One by one, 12 crystals of four elements are calculated with PET-OMat-S in UPET 0.3.1, with the goal of finding a maximum zone-centre phonon frequency without LO shift of 247 cm⁻¹ within 20 cm⁻¹. The mean nearest-neighbour distance of every candidate is already known from earlier calculations and is collected below.

| candidate | mean nearest-neighbour distance (Å) |
|---|---|
| LaNi2PbS6 (Fm-3m) | 2.4695 |
| GaCuW2O8 (P2) | 1.9235 |
| Ti3CoNi4Si4 (Pm) | 2.3584 |
| CoNiCuRu (F-43m) | 2.5010 |
| InB2AsP2 (I-4m2) | 2.1283 |
| Sr2VAlO6 (P4/mmm) | 2.0461 |
| Mg2ZnNiSn2 (R3m) | 2.6438 |
| In2B2AsN3 (Pmm2) | 1.8636 |
| ZrVCo6Ge5 (P-6m2) | 2.4677 |
| MgZn3Te2Se2 (P3m1) | 2.5704 |
| NaLiAu2Te2 (P-3m1) | 2.9149 |
| Al6CuIrMo (I4mm) | 2.5389 |

The choice of candidates is guided by earlier results for crystals of four elements, in which a larger mean nearest-neighbour distance usually came with a lower maximum zone-centre phonon frequency without LO shift. The first candidate is Sr2VAlO6, and its maximum zone-centre phonon frequency without LO shift comes out as 683 cm⁻¹. As the value is too high, the next candidate should have a larger mean nearest-neighbour distance. For Mg2ZnNiSn2, with 2.6438 Å, the calculation gives 241 cm⁻¹. This crystal is therefore the one being looked for, and the search stops.